Exercise: a search through crystals of space group P-3m1 for a chosen longitudinal speed of sound

Here we search for a longitudinal speed of sound of 7.017 km/s, within 0.200 km/s, among 13 crystals of space group P-3m1. Candidates are calculated one at a time with SevenNet-l3i5 in SevenNet.

For each candidate, the volume per atom is known from earlier calculations, as shown in the table.

| candidate | volume per atom (Å³) |
|---|---|
| Co2IrSi6 | 13.6 |
| SrMg2Bi2 | 32.9 |
| MnPd9Pt2 | 15.3 |
| SrCd2F6 | 14.8 |
| ScInCu2O4 | 13.6 |
| ZrMoN2 | 11.4 |
| CoAgAs2 | 17.3 |
| CrMoN2 | 9.5 |
| AlGa2InO6 | 11.0 |
| TaNbC2 | 12.0 |
| SrCa2Sb2 | 36.5 |
| HfMo2C3 | 11.1 |
| CdGe2Te3 | 27.6 |

Among crystals of space group P-3m1, earlier results show the longitudinal speed of sound mostly falling as the volume per atom rises: a larger volume per atom usually means a lower longitudinal speed of sound. This guides the search. For SrCa2Sb2, our first candidate, the calculation gives 3.591 km/s. The value is too low, so we choose CoAgAs2, which has a smaller volume per atom of 17.3 Å³. The calculation gives 3.977 km/s. We need a higher result, which points to a smaller volume per atom. CrMoN2, with 9.5 Å³, gives 7.500 km/s. Fitting a straight line through the last two results, the target lies near a volume per atom of 10.6 Å³. So we try AlGa2InO6, with a volume per atom of 11.0 Å³, and obtain 6.937 km/s. That is close enough to the target of 7.017 km/s, so the search ends with this crystal after four runs.